At which strain along [100] under uniaxial stress does Pt4Si3Ge (Pm) have a mean nearest-neighbour distance of 2.4257 Å, to within 0.0008 Å? We address this with PBEsol calculations in VASP 6.6.1. Runs were possible only at the settings -2, -1, 0, +1 and +2 %.

The first run, at +1 %, gives 2.4338 Å. The value obtained so far is too high. Since stretching a crystal usually moves its atoms apart, the search moves to 0 %. This run gives 2.4302 Å.

A straight line through the last two runs reaches the target at about −1.3 %. The nearest available setting is −1 %. It gives 2.4262 Å. This value meets the target of 2.4257 Å within the tolerance. The search is complete.